The goal is to find the pressure at which the minimum direct gap of GaAlAs2 (P-4m2) comes to 0.96 eV, give or take 0.01 eV. The tool for this is PBEsol+D3, run in PySCF. The geometries used here were relaxed in advance with PBEsol. Runs were possible at a fixed set of values, namely 0, 1, 2 and 3 GPa.

The search begins at 1 GPa, which gives 1.04 eV. Too high, then. One point alone does not reveal the direction, so the next run is at 3 GPa. It returns 1.17 eV. Drawing a straight line through the last two results points to about −0.2 GPa. The closest setting we can use is 0 GPa. It gives 0.96 eV. It lies within the tolerance of the target. No further run is needed.